The aim is to find which of 14 films that contain phosphorus has an electron affinity of 3.99 eV, within 0.05 eV. The electron affinity is calculated for one candidate at a time with PBEsol in VASP. The calculations used crystal structures that had been relaxed beforehand with PBE.

Values of band gap from earlier calculations are collected for all candidates in the following table.

```
candidate        crystal structure    film  band gap (eV)
MgSiP2(010)                 Pna2_1  12.1 Å          1.640
P2Te3(010)                    Pnma   5.8 Å          0.314
In2SbP(11-20)                 P3m1  17.8 Å          0.202
InBP2(11-20)                   R3m   3.7 Å          1.142
Si2P2O(010)                 Cmc2_1  12.7 Å          0.982
ZnGeP2(110)                  I-42d   3.9 Å          1.286
Al3AsP2(100)                 I-4m2   5.9 Å          0.339
Al2In3P5(11-20)                R3m   4.1 Å          1.975
BP(11-20)                     R-3m   8.1 Å          0.278
B2PN(11-20)                    R3m   8.7 Å          0.175
Al4SbAsP2(010)                  Cm   8.1 Å          1.062
Al3B2P5(100)                  Imm2   7.2 Å          0.906
AlIn4P5(11-20)                 R3m   8.3 Å          1.371
AlBPN(11-20)                  P3m1   6.3 Å          1.836
```

For films that contain phosphorus, earlier results show that a larger band gap mostly goes with a smaller electron affinity, and the choice of candidates followed this trend.

We start with Al4SbAsP2(010), which gives an electron affinity of 4.31 eV. Because this is too high, we move to a larger band gap and calculate AlIn4P5(11-20), whose band gap is 1.371 eV. This gives 3.99 eV. This is within the tolerance, and the search ended after two runs with this crystal.